Goal: a density of 7.248 g/cm³, within 0.100 g/cm³, among 10 crystals that contain aluminium. Candidates are run singly with PBE in the unnamed plane-wave code.

Known mean atomic mass for all candidates is listed below.

```
candidate            mean atomic mass (u)
Al3BiO (Pm-3m)                       61.2
Al5GaAs6 (P-4m2)                     54.5
Ca2AlO2 (P4/mmm)                     27.8
ScAl4N (F-43m)                       27.8
Ga3AlN4 (Cm)                         36.5
Al3BAs4 (P-4m2)                      48.9
Al4Co3Ni (Pmmm)                      42.9
Cs2Ta2AlPt (P4/mmm)                 141.6
Al4Ir (P6/mmm)                       60.0
AlSi3 (I4/mmm)                       27.8
```

Among crystals that contain aluminium, a higher mean atomic mass has mostly gone with a higher density in earlier results. The search uses this to choose candidates.

Starting with Al4Co3Ni, the calculated density is 6.057 g/cm³.

To raise the value, Al3BiO (mean atomic mass 61.2 u, so higher) is tried: 5.552 g/cm³.

The result for Al3BiO moved away from the target, against the rule of thumb. Mean atomic mass is not the only factor. Cs2Ta2AlPt follows, chosen for its higher mean atomic mass of 141.6 u. Result: 7.265 g/cm³.

With this result inside the tolerance, this crystal is the answer. The search ends.